## Setting the lattice parameter c of CsAsF6 (R-3) through the choice of share of As replaced by Bi

We look for the share of As replaced by Bi that brings the lattice parameter c of CsAsF6 (R-3) to 7.9180 Å, to within 0.0200 Å, with PET-MAD-S 1.6 calculations run in UPET. Calculations are limited to the settings 0, 33.3, 66.7 and 100 %.

At 33.3 %, the first result is 8.0228 Å. That is too high, and one run does not show which way to go, so a second run follows at 0 %: 7.9150 Å. That meets the target 7.9180 Å within the tolerance. Search complete after two runs.